**Searching crystals that contain tin for a chosen Young's modulus**

Using LDA in CP2K, we will calculate the Young's modulus of 10 crystals that contain tin one by one until we find one at 50.0 GPa, allowing a deviation of 3.0 GPa. From earlier calculations we already know the formation energy of each candidate. The table lists them.

```
candidate	structure	formation energy (eV/atom)
Si6GeSn5	Cm	0.2142
CdSn3S4	Pm-3m	-0.4982
Si3Ge5Sn2	Imm2	0.0549
SnSb	rock salt	0.0131
LaSn2Pb	P4/mmm	-0.5567
SnC	rock salt	1.4406
Sn3N4	P6_3/m	-0.0054
ZnSnTeSe	P4/mmm	-0.2381
Sn2CO6	C2	-1.4277
ZrSnSe4	P2/m	-0.7907
```

Among crystals that contain tin, those with a higher formation energy have mostly shown a higher Young's modulus in earlier results. That rule guides the choice here.

1. The first candidate is Si6GeSn5, and its Young's modulus comes out as 85.3 GPa.
2. The value lies above the target. A crystal with a lower formation energy is therefore next: ZnSnTeSe, whose formation energy is -0.2381 eV/atom. It gives 73.8 GPa.
3. A straight line through the last two results puts the target at a formation energy of about -1.1742 eV/atom. Among the crystals left, Sn2CO6 comes nearest (-1.4277 eV/atom), and it gives 50.3 GPa.

Here we have found the crystal we wanted, after three runs.